## Surface energy among films with (111) faces

Which of 15 films with (111) faces has a surface energy of 1.454 J/m², within 0.090 J/m²? Candidates are calculated one after another with PBE in GPAW.

Earlier calculations give the mean nearest-neighbour distance of each candidate, as listed below.

| candidate | crystal structure | film | mean nearest-neighbour distance (Å) |
|---|---|---|---|
| Fe3Si(111) | Cu3Au type | 6.2 Å | 2.505 |
| Ti2Ni(111) | antifluorite | 13.5 Å | 2.517 |
| W(111) | bcc | 4.6 Å | 2.501 |
| Ag2Ru(111) | antifluorite | 10.8 Å | 2.669 |
| TaCo3(111) | Cu3Au type | 4.2 Å | 2.450 |
| Cs2PbCl6(111) | Fm-3m | 12.5 Å | 2.829 |
| PtSn2(111) | fluorite | 3.8 Å | 2.811 |
| Be2B(111) | antifluorite | 15.8 Å | 1.955 |
| NiSi2(111) | fluorite | 6.3 Å | 2.331 |
| Zr(111) | fcc | 12.9 Å | 3.106 |
| Fe3Pd(111) | Cu3Au type | 4.3 Å | 2.478 |
| Cu2O(111) | Pn-3m | 12.5 Å | 1.869 |
| Cu(111) | fcc | 16.8 Å | 2.563 |
| BaF2(111) | fluorite | 14.5 Å | 2.685 |
| AgSn2(111) | fluorite | 3.9 Å | 2.903 |

Within films with (111) faces, earlier results link a larger mean nearest-neighbour distance to a lower surface energy in most cases, which guides the choice of candidates.

The search opens with Fe3Si(111), whose surface energy comes out as 1.848 J/m².

Since the result exceeds the target, Ag2Ru(111) follows, its mean nearest-neighbour distance being larger at 2.669 Å. The result is 0.805 J/m².

Joining the two latest results by a straight line points to a mean nearest-neighbour distance of roughly 2.567 Å. Cu(111), with 2.563 Å, is nearest among those left and yields 1.257 J/m².

Linear estimate: a mean nearest-neighbour distance near 2.517 Å. The closest remaining candidate is Ti2Ni(111), at 2.517 Å, with a result of 1.406 J/m².

That value meets the target of 1.454 J/m², so this crystal is the one looked for.